Selecting from crystals of space group Fmm2 that contain sulfur by volume per atom

Calculations with MACE-MPA-0 in MACE 0.3.16 are used to find which of 9 crystals of space group Fmm2 that contain sulfur has a volume per atom of 19.76 Å³ to within 0.50 Å³, treating one candidate at a time. The candidates are listed below together with their mean atomic mass, which is known in advance.

| candidate | mean atomic mass (u) |
|---|---|
| CdCu2SnSe2S2 | 72.53 |
| Ca2Ti2SO5 | 28.79 |
| GaCd2AgSe2S2 | 78.06 |
| Na4Mg2Se3S | 40.95 |
| Ca2Ti2S5O | 35.22 |
| VTl3Se2S2 | 110.77 |
| Rb2Sr8Si3S5 | 62.03 |
| Cs2Sr8Si3S5 | 67.30 |
| In4TeSeS2 | 91.25 |

The choice of the next candidate is guided by earlier results for crystals of space group Fmm2 that contain sulfur, in which a higher mean atomic mass is mostly accompanied by a larger volume per atom.

For Rb2Sr8Si3S5, the first candidate, the result is 30.64 Å³.

The result lies above the target. Moving to a lower mean atomic mass, the next candidate is Ca2Ti2SO5 (28.79 u), which gives 14.42 Å³.

Joining the last two results by a straight line places the target near a mean atomic mass of 39.73 u. Among the candidates left, Na4Mg2Se3S (40.95 u) is the closest, and its calculation yields 28.11 Å³.

From the last two results, a straight line gives a mean atomic mass of about 33.53 u as the estimate for the target. The candidate closest to it among those remaining is Ca2Ti2S5O (35.22 u), for which the calculation gives 18.89 Å³.

After four runs, the search ends without a crystal at the target of 19.76 Å³. The results obtained and the search rule place the expected mean atomic mass between 35.22 u and 40.95 u, but no candidate that remains untested lies in that range. The nearest value was recorded for Ca2Ti2S5O, at 18.89 Å³.